The question in this section is which of 9 crystals that contain zinc has a transverse speed of sound of 2.3 km/s, to within 0.1 km/s. The transverse speed of sound was calculated one candidate at a time with PET-OMAD-S in UPET. For each of the candidates, the mean nearest-neighbour distance is known from previous calculations. These values are given below.

```
candidate,mean nearest-neighbour distance (Å)
Zn2CdSe3 (I-4m2),2.48
TiZnCdSe4 (I-4),2.44
Zn3Ag5 (Amm2),2.77
MgZnAu2Pt8 (Cm),2.74
Zn4Te3S (P-43m),2.47
ZnBeS2 (P3m1),2.16
Zn3CuS4 (P-43m),2.27
Zn3Cd2TeS4 (R3m),2.40
YZn (R-3m),2.97
```

Earlier results for crystals that contain zinc show that those with a larger mean nearest-neighbour distance mostly have a lower transverse speed of sound, and this was used to guide the choice of candidates.

The first candidate is ZnBeS2, and its transverse speed of sound comes out as 3.6 km/s. The value is above the target, so the next candidate has a larger mean nearest-neighbour distance. This is MgZnAu2Pt8 (2.74 Å), which gives 1.7 km/s. A linear estimate based on the last two results suggests a mean nearest-neighbour distance of about 2.56 Å. Of the remaining crystals, Zn2CdSe3 (2.48 Å) lies nearest to this, and its result is 2.0 km/s. Based on a straight line through the last two results, the mean nearest-neighbour distance needed is about 2.22 Å. The closest remaining candidate is Zn3CuS4 (2.27 Å), giving 2.3 km/s. The result is within the tolerance of the target, which means this is the crystal being looked for. The search took four runs.